### Search among crystals that contain zirconium for a target bulk modulus

To identify which of 8 crystals that contain zirconium reaches a bulk modulus of 151 GPa, within 4 GPa, the candidates are calculated in turn with PET-OMAD-S in UPET 0.3.1. The table below lists the formation energy of the candidates as known from earlier calculations.

```
candidate,structure,formation energy (eV/atom)
ZrHfAlN3,I4mm,-1.597
ZrC,rock salt,-0.936
ZrTiVN3,I4mm,-1.625
ZrHf4NbC2N4,Amm2,-1.564
ZrMoN2,P-3m1,-1.019
ZrNb3Al2C2,P3m1,-0.613
Zr2AlRh4Pb,R-3m,-0.753
ZrPtSi,half-Heusler,-1.062
```

The choice is guided by earlier results for crystals that contain zirconium, in which those with a higher formation energy mostly have a lower bulk modulus.

For ZrTiVN3, taken first, the bulk modulus is found to be 254 GPa.

The value lies above the target. The next candidate, ZrC, has a higher formation energy (-0.936 eV/atom) and yields 230 GPa.

Since the target has been exceeded, ZrNb3Al2C2 is chosen for its higher formation energy of -0.613 eV/atom, and it gives 149 GPa.

This crystal matches the target of 151 GPa, and the search is stopped.